**Search over pressure for the mean nearest-neighbour distance of InCuAg2 (P3m1)**

At which pressure does InCuAg2 (P3m1) have a mean nearest-neighbour distance of 2.730 Å, within 0.002 Å? To be answered by PET-OMAD-S calculations in UPET. Runs are available only at 0, 2, 4 and 6 GPa.

Start at 0 GPa. Result: 2.759 Å. 2 GPa was chosen next because pressure usually brings the atoms closer together and the value so far is too high. It gives 2.744 Å.

A line through the last two results gives about 3.9 GPa. Nearest setting is 4 GPa, result 2.730 Å. The result is close enough to 2.730 Å. Search ends.